For NiCu7 (Cmmm), we want a lattice parameter c of 5.098 Å (within 0.008 Å) and ask which pressure gives it. Calculations with PBE in GPAW were used to find out. The calculations could be done at 0, 4, 8, 12 and 16 GPa only.

At 16 GPa, the result is 4.989 Å.

Since pressure usually shortens the lattice parameters and our value was too low, it made sense to try 8 GPa next. That run gave 5.056 Å.

Drawing a straight line through the last two results puts the target near 3.0 GPa, so we ran the closest available setting, 4 GPa, and got 5.095 Å.

We stopped here, since this result is within the tolerance. In total the search took three runs.

All of the runs described so far are summarised in the table below, in the order in which they were made.

```
pressure (GPa),c (Å)
16,4.989
8,5.056
4,5.095
```